The aim of this search is to find which of 14 crystals that contain vanadium has a formation energy of -3.023 eV/atom, within 0.080 eV/atom. The formation energy is calculated with PBEsol in VASP 6.6.1 for one candidate at a time. Earlier calculations provide the mean nearest-neighbour distance of each candidate, and the table below summarises them.

| candidate | structure | mean nearest-neighbour distance (Å) |
|---|---|---|
| TaNb3V2C6 | C2/m | 2.14 |
| VN | WC type | 2.04 |
| HfV7N8 | P2/m | 2.01 |
| DyVO4 | I4_1/amd | 1.81 |
| NbVSi4 | C2/m | 2.58 |
| TiVMnFeO6 | R3 | 1.91 |
| HfNbV2N4 | P3m1 | 2.11 |
| TaNbV4 | F-43m | 2.64 |
| Ta3VSe10 | Cm | 2.39 |
| VMoC2 | P3m1 | 2.12 |
| Zr2V3Fe | R-3m | 2.62 |
| VInO4 | I4_1/a | 1.82 |
| TiVSi2 | Immm | 2.52 |
| HfVIr6 | Fm-3m | 2.73 |

Earlier results suggest a useful rule for crystals that contain vanadium: where the mean nearest-neighbour distance is larger, the formation energy is mostly higher as well. The search followed this rule in choosing candidates. For HfV7N8, the first candidate, the formation energy is -1.277 eV/atom. With the result too high, VInO4 is chosen next for its smaller mean nearest-neighbour distance of 1.82 Å. It gives -2.076 eV/atom. The value exceeds the target, and the search therefore moves to a smaller mean nearest-neighbour distance. For DyVO4, with a mean nearest-neighbour distance of 1.81 Å, the result is -3.032 eV/atom. Since this lies within the tolerance, the crystal in question is the one sought, and the search stops after three runs.